The search covers 10 crystals of space group P-3m1. The goal is a shear modulus of 66.6 GPa within 6.0 GPa, calculated for each candidate in turn with PET-OMAD-S in UPET 0.3.1.

The table below lists the formation energy of each candidate, taken from earlier calculations.

```
candidate  formation energy (eV/atom)
SrCd2Sb2                       −0.507
Zr2VC3                         −0.741
Ti2VC2N                        −1.189
Sc2GaN3                        −1.440
BaPb2As2                       −0.411
Y3CuAu2                        −0.650
In3Pd2                         −0.498
Sc3Rh2Ru                       −0.875
Sn3Te2S                        −0.337
Zr3HfN4                        −1.932
```

Among crystals of space group P-3m1, those with a higher formation energy mostly have a lower shear modulus in earlier results, and this guides our choice.

Sn3Te2S comes first, with a shear modulus of 23.1 GPa. The result lies below the target. You move to a lower formation energy and pick Y3CuAu2 (−0.650 eV/atom), which yields 32.8 GPa. Joining the last two results by a straight line, you expect the target at a formation energy of about −1.741 eV/atom. You pick Zr3HfN4, at −1.932 eV/atom, and get 147.2 GPa. A linear estimate from the last two results points to a formation energy near −1.029 eV/atom. The closest remaining candidate is Sc3Rh2Ru (−0.875 eV/atom), which yields 64.7 GPa. That matches the target of 66.6 GPa, and the search ends after four runs.